The density of W5Mo (C2/m) as a function of biaxial strain in the (100) plane

To establish the biaxial strain in the (100) plane that gives W5Mo (C2/m) a density of 17.196 g/cm³, within 0.040 g/cm³, a series of PBEsol calculations is run in GPAW. Calculations are available only at 0, +1.2, +2.4 and +3.6 %.

The first run, at 0 %, gives 17.972 g/cm³. Stretching a crystal usually lowers its density, as is known. As the value so far is too high, the search continues with +1.2 %, which produces 17.703 g/cm³.

A straight line through the last two runs reaches the target at about +3.5 %. The nearest available setting lies at +3.6 %, where the result is 17.169 g/cm³. This satisfies the tolerance. The search therefore ends, having required three runs in total.